Which of the crystals of 5 elements has the wanted band gap

The task is to find which of 11 crystals of 5 elements has a band gap of 4.47 eV, to within 0.10 eV. We work through the candidates one by one. The calculations use PBE+D3(BJ) in CP2K. The relaxation of the structures was done beforehand, with PBE.

The following table lists the mean atomic mass of the candidates, which is already known.

```json
[
  {"candidate": "Li2Al2SiGe3O12 (P1)", "mean atomic mass (u)": 25},
  {"candidate": "Li4AlGa2InO8 (C2)", "mean atomic mass (u)": 27},
  {"candidate": "BaCaAl4Si2Pb2 (P3m1)", "mean atomic mass (u)": 76},
  {"candidate": "BaSrZn2N2F2 (P4mm)", "mean atomic mass (u)": 53},
  {"candidate": "Mg2ZnCd4HgTe8 (Imm2)", "mean atomic mass (u)": 112},
  {"candidate": "Al4Si2GeSnO14 (Cm)", "mean atomic mass (u)": 26},
  {"candidate": "La4Cu2AgHgSb8 (I-42m)", "mean atomic mass (u)": 123},
  {"candidate": "AlGa2InSbAs3 (R3m)", "mean atomic mass (u)": 78},
  {"candidate": "Li2Al2Si3GeO12 (P1)", "mean atomic mass (u)": 21},
  {"candidate": "AlGa2In3As3P3 (P31m)", "mean atomic mass (u)": 69},
  {"candidate": "Ba4Zn2Bi2AsP (Cm)", "mean atomic mass (u)": 120}
]
```

The choice was guided by earlier results for crystals of 5 elements. In that group, those with a higher mean atomic mass mostly have a smaller band gap.

The first candidate is Al4Si2GeSnO14. Its band gap comes out as 2.93 eV. Since the result is too low, we look for a lower mean atomic mass. Li2Al2Si3GeO12 has 21 u. Its result is 4.49 eV. This is within the tolerance. So this crystal is the one, found after two runs.